TiCdCl6 (single layer): vary share of Cl replaced by Br until the ionisation energy is 7.25 eV (tolerance 0.04 eV). Calculated with PBEsol using VASP 6.6.1. Runs are available only at 0, 16.7, 50, 83.3 and 100 %.

Start at 83.3 %. Result: 7.02 eV.

Below target, direction unknown from one point. Second run at 100 % gives 6.98 eV.

Further from the target after the last step. Other side, at 16.7 %, gives 7.48 eV.

A line through the last two results gives about 55 %. Nearest setting is 50 %, result 7.23 eV.

The result is close enough to 7.25 eV. Search ends.

For reference, the runs in the order performed:

\begin{tabular}{lr}
\hline
share replaced (\%) & ionisation energy (eV) \\
\hline
83.3 & 7.02 \\
100 & 6.98 \\
16.7 & 7.48 \\
50 & 7.23 \\
\hline
\end{tabular}